AlIn4P5 (Imm2): finding the biaxial strain in the (100) plane that gives a chosen volume per atom

This section determines the biaxial strain in the (100) plane at which AlIn4P5 (Imm2) attains a volume per atom of 24.36 Å³, with a tolerance of 0.04 Å³. All runs use PBE in Quantum ESPRESSO 7.5. Calculations can be run only at the settings -2.4, -1.6, -0.8 and 0 %.

A first calculation at −1.6 % gives 24.61 Å³. The value so far is too high. It is known that stretching a crystal usually gives it more volume. The next setting is therefore −2.4 %, on the side this points to. It gives 24.36 Å³. This value is close enough to the target of 24.36 Å³. No further run is needed.